The aim was to find the biaxial strain in the (0001) plane at which the band gap of AlGa2InO6 (R3) reached 2.423 eV, within 0.010 eV. Calculations with PBE in VASP were used to answer this. The set of settings at which runs could be made was restricted to -0.5, 0, +0.5 and +1 %.

The first run, at 0 %, gave 2.361 eV.

The result was too low. With only one point, the direction was unknown, so +0.5 % was tried next, and it gave 2.292 eV.

A linear estimate from the last two runs put the target at about -0.45 %, so the next run was made at the nearest available setting, -0.5 %. It gave 2.425 eV.

The result lay close enough to the target of 2.423 eV, so the search stopped here.